We look for the thickness of a film with (010) faces at which Fe2CoNi (Cm) has a surface energy of 2.408 J/m². A difference of 0.004 J/m² is allowed. The runs use SevenNet-0 in SevenNet. The choice is limited to 3.8, 5, 6.3 and 7.5 Å. A run at a setting in between is not possible.

The first run, at 6.3 Å, gives 2.369 J/m².

This is too low. One run does not show which way to go, so we try 7.5 Å. It gives 2.367 J/m².

The result moved further from the target. A run on the other side, at 5 Å, gives 2.409 J/m².

This meets the target. The search is over after three runs.